An ionisation energy of 5.650 eV, within 0.040 eV, is the target for a search among 13 films that contain phosphorus. Each candidate is calculated in turn with LDA in Quantum ESPRESSO. Listed below is the band gap of every candidate, as known from earlier calculations.

```
candidate          crystal structure                    film  band gap (eV)
AlB3As2P2(11-20)                 R3m                   3.4 Å            1.3
B2PN(11-20)                      R3m                   5.8 Å            1.0
Ga2In2As3P(11-20)                R3m                  10.2 Å            0.7
In3SbAsP(100)                   Imm2                   8.6 Å            0.6
Ga3SbP2(11-20)                  P3m1                   7.9 Å            0.8
GaAlP2(100)                    P-4m2                  13.4 Å            0.8
BaCuP(11-20)                P6_3/mmc                   4.1 Å            0.7
GaP(10-10)                  wurtzite                   9.9 Å            1.3
P3N5(100)                       Imm2                   5.2 Å            1.7
Ga2SbP(11-20)                      –  8 Å, Sb at the surface            0.8
Al2Ga3P5(010)                     Cm                   7.7 Å            1.1
In2SbP(11-20)                   P3m1                   8.7 Å            1.1
In3AsP2(11-20)                  P3m1                   6.3 Å            0.4
```

Among films that contain phosphorus, a larger band gap has mostly gone with a higher ionisation energy in earlier results. The choice of candidate is guided by this.

The ionisation energy of BaCuP(11-20), taken first, comes out as 3.015 eV. A larger band gap is sought because the last value is too low. The candidate P3N5(100) (1.7 eV) is taken and gives 6.948 eV. As the last value lies above the target, Al2Ga3P5(010), with a smaller band gap of 1.1 eV, follows. It yields 5.677 eV. The target of 5.650 eV is met, so this is the crystal that was looked for.